Calculations with PET-MAD-S 1.6 in UPET are carried out at several values of the biaxial strain in the (0001) plane until the in-plane stress of ZrTaNb4N6 (P3m1) lies within 0.9 GPa of 4.6 GPa. The settings open to calculation are restricted to -1.5, -0.75, +0.75 and +1.5 %.

A first run at -1.5 % gives -10.0 GPa.

Given that more stretching needs more tensile stress, a value that is too low points towards +0.75 %. The run at that setting gives 4.5 GPa.

That result lies within the tolerance, and the search is complete.